### Finding the pressure that gives Si2CO6 (C222) a chosen band gap

At which pressure does the band gap of Si2CO6 (C222) come to 6.06 eV, within 0.01 eV? The following runs with PBEsol in GPAW 26.7.0 settle this. Only the settings 0, 2.5, 5 and 7.5 GPa can be used for runs.

The first run, at 5 GPa, gives 6.02 eV. The result lies below the target. A second run at 0 GPa is needed to find the direction, and it gives 5.92 eV. From a straight line through the last two points, the target should lie near 7.0 GPa. The nearest setting we can use is 7.5 GPa, and it gives 6.06 eV. This meets the target within the tolerance, and the search is complete after three runs.